Looking for the biaxial strain in the (001) plane that puts the density of CrP (Pnma) at 5.937 g/cm³ to within 0.009 g/cm³, using PBEsol calculations in Quantum ESPRESSO 7.5. The available settings are limited to -0.75, 0, +0.75 and +1.5 %, and the answer must be sought among these.

Run 1 at 0 % gives 5.872 g/cm³.

The value so far is too low. Since stretching a crystal usually lowers its density, the next run uses -0.75 %, which gives 5.932 g/cm³.

That is within the tolerance, so the search stops here after two runs.